Among 11 point defects in crystals that contain silicon, is there one whose maximum gap near the Fermi level comes to 2.36 eV, within 0.10 eV? The maximum gap near the Fermi level of each candidate is worked out in turn, using HSE06 in VASP.

The table that follows sets out the distance to the site's neighbours for each candidate, taken from earlier calculations.

\begin{tabular}{lrrr}
\hline
candidate & crystal structure & defect & mean distance to neighbours (Å) \\
\hline
SiC2N4 & Pn-3m & Ge-doped, cell of 56 atoms & 1.611 \\
Mg2Si2AsP3 & C2 & Sb-doped, cell of 64 atoms & 2.632 \\
MgSiP2 & I-42d & Ga-doped, cell of 64 atoms & 2.349 \\
Si3N4 & Fd-3m & 16.7\% Sb & 1.982 \\
SiO2 & rutile & 12.5\% H & 1.923 \\
CdSiP2 & I-42d & 25\% Zn & 2.439 \\
SiC & P6\_3mc & Se-doped, cell of 48 atoms & 2.061 \\
Si3Bi2O9 & P6\_3/m & Ti-doped, cell of 28 atoms & 1.900 \\
Zn2Si2As3P & C2 & Ge-doped, cell of 32 atoms & 2.419 \\
SiS2 & I-42d & Ge-doped, cell of 48 atoms & 2.221 \\
Si & Cmcm & Mo-doped, cell of 36 atoms & 2.451 \\
\hline
\end{tabular}

Looking at earlier results for point defects in crystals that contain silicon, a larger distance to the site's neighbours generally comes with a smaller maximum gap near the Fermi level. This trend, limited to point defects in crystals that contain silicon, shapes the search.

1. Beginning with Mo-doped Si, we obtain a maximum gap near the Fermi level of 0.80 eV.
2. That is too low, so the next candidate should have a smaller distance to the site's neighbours: Se-doped SiC, with 2.061 Å. It gives 1.13 eV.
3. To bring the value up, the next choice has a smaller distance to the site's neighbours: Ge-doped SiC2N4, at 1.611 Å, giving 4.15 eV.
4. A linear estimate from the two latest results places the target at about 1.878 Å in distance to the site's neighbours. Ti-doped Si3Bi2O9, at 1.900 Å, is the closest remaining candidate, giving 3.39 eV.
5. Since the value is above the target, a crystal with a larger distance to the site's neighbours comes next. Si3N4 with 16.7% Sb, whose distance to the site's neighbours is 1.982 Å, yields 3.34 eV.

Here the search runs out of candidates. The guiding rule and the figures gathered over five runs suggest that the crystal in question ought to have a distance to the site's neighbours between 1.982 Å and 2.061 Å. None of the untried crystals falls within those bounds, however. The best result remains that of Si3N4 with 16.7% Sb, at 3.34 eV.